Task: find the biaxial strain in the (010) plane at which the density of CaZn3O4 (Amm2) reaches 4.46 g/cm³ within 0.01 g/cm³, using r2SCAN calculations in VASP 6.6.1. Runs can be made at -2, -1, 0, +1 and +2 % only.

The run at 0 % comes out at 4.55 g/cm³. Stretching a crystal usually lowers its density. With the value too high, the search moves to +1 %, which gives 4.51 g/cm³.

The last two runs, joined by a straight line, point to about +2.2 %. At +2 %, the closest available, the result is 4.47 g/cm³. This matches 4.46 g/cm³ within the tolerance. The search ends after three runs.